For Pb4SeS3 (Pm-3m), runs with PBE in VASP 6.6.1 search for the share of Pb replaced by Sn that brings the formation energy to -0.3941 eV/atom, within 0.0070 eV/atom. Runs are possible only at 0, 25, 50, 75 and 100 %.

At 50 %, the first run gives -0.4521 eV/atom. Since the value is too low and a single run cannot tell the direction, 25 % is tried next, giving -0.4879 eV/atom.

Following a straight line through the last two runs leads to about 91 %. At 100 %, nearest to that, the result is -0.3911 eV/atom. The target of -0.3941 eV/atom is met within the tolerance, and the search is complete after three runs.